The biaxial strain in the (11-20) plane is sought at which the volume per atom of Sc2FeBiO6 (R3) comes to 12.670 Å³ (tolerance 0.030 Å³). Method: PBEsol in VASP 6.6.1. The search is restricted to the settings 0, +1.5, +3 and +4.5 %.

The first run, at +1.5 %, gives 12.289 Å³. Stretching a crystal usually gives it more volume. With the value too low, the search moves to +4.5 %, which gives 12.677 Å³. The target of 12.670 Å³ is met within the tolerance, and the search stops here.